**Candidates for a target refractive index among crystals that contain lanthanum**

Sought: a crystal, out of 13 crystals that contain lanthanum, whose refractive index is within 0.02 of 2.14. Method: PBEsol. Program: VASP 6.6.1. One candidate per run. Earlier calculations give the following values of the minimum direct gap for the candidates.

```
candidate  structure  minimum direct gap (eV)
La2ZnO4       I4/mmm                    2.480
LaCuO2      P6_3/mmc                    2.433
LaScO3         P-3m1                    2.913
NaLaTi2O6      I-42m                    2.084
SrLaAlO4        I4mm                    3.220
LaMg2SbO6        R-3                    3.683
LaYO3          P-3m1                    3.865
LaBr3         P6_3/m                    3.221
KLaTe2          R-3m                    2.031
LaLuAl2O6        R32                    4.966
La2LuAlO6       C2/m                    3.926
LaSc2AlO6         R3                    4.281
LaCuSO        P4/nmm                    1.573
```

In earlier results for crystals that contain lanthanum, minimum direct gap and refractive index mostly move in opposite directions, with a larger minimum direct gap corresponding to a lower refractive index. Candidates are chosen accordingly.

Starting with La2ZnO4 gives 2.29. Too high. Moving to a larger minimum direct gap, LaBr3 (3.221 eV) is calculated next and gives 2.15. This meets the target within the tolerance, and the search among the crystals ends here.